### Tuning the effective hole mass of HfTiAl4O10 (Amm2) through the biaxial strain in the (001) plane

For HfTiAl4O10 (Amm2), the aim is an effective hole mass of 0.993 mₑ, within 0.008 mₑ, and the quantity to be varied is the biaxial strain in the (001) plane. The calculations were carried out at the PBEsol level in SIESTA 5.4.2. The calculations start from structures that had been relaxed with r2SCAN. Calculations are, however, available only at -2.4, -1.2, 0, +1.2 and +2.4 %, so the answer must be drawn from these settings alone.

We begin at +2.4 %, which gives 1.125 mₑ. +1.2 % is taken next, because the first run, made at the outermost setting, returned a value that was too high and so left only one direction open. The value at +1.2 % is 1.078 mₑ. A linear estimate from the last two points places the target near -1.0 %, so the next run is at -1.2 %, the closest setting available. It gives 0.996 mₑ. The result lies within the tolerance, so no further runs are needed.